At which biaxial strain in its plane does the mean nearest-neighbour distance of WMoSe2S2 (single layer) reach 2.468 Å, within 0.001 Å? Calculations with PET-OMat-S in UPET 0.3.1 answer this. Runs are possible at 0, +0.75, +1.5 and +2.25 % and at no other setting.

Starting at 0 %, we obtain 2.458 Å.

The value so far is too low. Since stretching a crystal usually moves its atoms apart, the next setting to try is +0.75 %, which gives 2.463 Å.

A linear estimate based on the last two runs gives about +1.50 %. Running at the nearest setting, +1.5 %, yields 2.468 Å.

The search is therefore complete after three runs, with the result within the tolerance.